# Searching crystals of space group R3m that contain nitrogen for a chosen Young's modulus

We search 9 crystals of space group R3m that contain nitrogen for a Young's modulus of 90.4 GPa, within 10.0 GPa, calculating one candidate at a time with PET-MAD-S 1.6 in UPET. Previous calculations supply the mean nearest-neighbour distance for all candidates, which the table shows.

```
candidate	mean nearest-neighbour distance (Å)
VWCN	2.08
Mg2AuN	2.30
Ti4TaC2N3	2.14
InTlPN	2.33
GaB4As2N3	1.68
In5Sb3PN	2.55
HfVCN	2.15
CaScAgN2	2.23
ZrHf2Ti2N5	2.20
```

Earlier results for crystals of space group R3m that contain nitrogen show that those with a larger mean nearest-neighbour distance mostly have a lower Young's modulus. We use this to guide the choice.

First we calculate HfVCN, which gives a Young's modulus of 399.8 GPa. Too high. A larger mean nearest-neighbour distance should help, so we try In5Sb3PN (2.55 Å) and get 36.6 GPa. The result falls short, so we pick InTlPN, whose mean nearest-neighbour distance is smaller at 2.33 Å. We obtain 82.5 GPa. This crystal meets the requirement, and we end the search.